I tried to determine the pressure at which Cu2Te (antifluorite) reaches a minimum optical phonon frequency of 103.5 cm⁻¹, allowing a deviation of 2.0 cm⁻¹. All runs were done with PBE in GPAW. My calculations are limited to the settings 0, 3, 6 and 9 GPa.

My first run, at 0 GPa, gave 90.7 cm⁻¹. I began with the extreme setting, but the value it gave was too low. All remaining settings lay on one side of it. With 6 GPa I obtained 115.1 cm⁻¹. From a linear estimate based on the last two runs, the target should be at about 3.1 GPa. I ran the closest available setting, 3 GPa, and got 103.8 cm⁻¹. The result is within the tolerance, which ended the search after three runs.